For TiCu (WC type), we seek the biaxial strain in the (0001) plane at which the mean nearest-neighbour distance comes to 2.60 Å within 0.01 Å, using LDA calculations in CP2K 2026.2. Calculations are available only at -2.4, -1.6, -0.8 and 0 %, so the answer must be chosen from these settings.

The search begins at 0 % with a value of 2.62 Å. Because stretching a crystal usually moves its atoms apart, a value that is too high calls for a move to −0.8 %. That setting gives 2.60 Å. This meets the target of 2.60 Å within the tolerance, and no further runs are needed.